# Screening crystals of four elements by longitudinal speed of sound

Which of 15 crystals of four elements has a longitudinal speed of sound of 4.93 km/s, within 0.20 km/s? We calculate the longitudinal speed of sound candidate by candidate with GFN1-xTB in tblite.

Earlier calculations give the volume per atom for every candidate, as the following table shows.

```
candidate           volume per atom (Å³)
AlGa4As4P (R3m)                   23.201
Al7Ga2As6P3 (Cm)                  21.830
In4BiAsP2 (R3m)                   30.206
AlGa3SbAs3 (R3m)                  24.593
AlGa4SbAs4 (R3m)                  24.542
Al2Ga2As3P (Fmm2)                 22.474
Nb2Mo2Se3S3 (Pm)                  18.125
Al2Ga6As7N (P3m1)                 21.977
Ga4InAs4P (I-4)                   23.875
Si9GePb2C12 (P3m1)                12.103
AlB3AsP3 (P3m1)                   14.477
Al2InAsP2 (I-4m2)                 22.865
Si3Ge2PbC2 (Cmm2)                 17.277
Al2In2AsP3 (Cmm2)                 23.704
Al8GaInP10 (Pm)                   22.109
```

Among crystals of four elements, a larger volume per atom has mostly gone together with a lower longitudinal speed of sound in earlier results, and the search makes use of this.

1. The search opens with AlB3AsP3. Its longitudinal speed of sound is 8.34 km/s.
2. Since the result is too high, we go to a larger volume per atom: AlGa3SbAs3, at 24.593 Å³, gives 4.26 km/s.
3. A straight line through the last two results puts the target at a volume per atom of about 22.932 Å³. Among the remaining candidates Al2InAsP2 comes nearest (22.865 Å³), and it gives 5.31 km/s.
4. The last two results define a line that meets the target at a volume per atom of roughly 23.490 Å³. We choose Al2In2AsP3, with 23.704 Å³, and get 4.99 km/s.

That is within the tolerance, so the search has found its crystal.